Matching a target formation energy within crystals that contain gallium

Calculations with PBE+D3 in CP2K 2026.2 are used, one candidate at a time, to find which of 13 crystals that contain gallium reaches a formation energy of -0.1301 eV/atom, allowing 0.0100 eV/atom. Values of the mean nearest-neighbour distance from earlier calculations are available for all candidates and are shown below.

```
candidate     structure  mean nearest-neighbour distance (Å)
GaIn2Sb3           C222                               2.7554
Al5GaAsPN4           P3                               1.9852
Al2Ga3Sb3N2         R3m                               2.2709
AlGaPN             P3m1                               2.0760
GaTe              P-6m2                               2.5734
GaIn2Sb2As         Imm2                               2.6435
Ga4SbAs3           Amm2                               2.5026
Al3Ga4As6P        I-4m2                               2.4558
Ga3InSb4           Amm2                               2.7059
AlGaSbP              Pm                               2.4552
Al3Ga4BiAs6       I-4m2                               2.5028
AlGa2SbAs2        I-4m2                               2.5229
Al3Ga3Sb4As2         Pc                               2.5767
```

Earlier results for crystals that contain gallium point to a tendency for the formation energy to be higher when the mean nearest-neighbour distance is larger, and the search makes use of this.

The crystal AlGa2SbAs2 comes first, and its formation energy turns out to be -0.3179 eV/atom. The value is too low, which points to a larger mean nearest-neighbour distance. The next choice, GaIn2Sb3 at 2.7554 Å, yields -0.1296 eV/atom. With this the result falls inside the tolerance, which identifies the crystal that was looked for.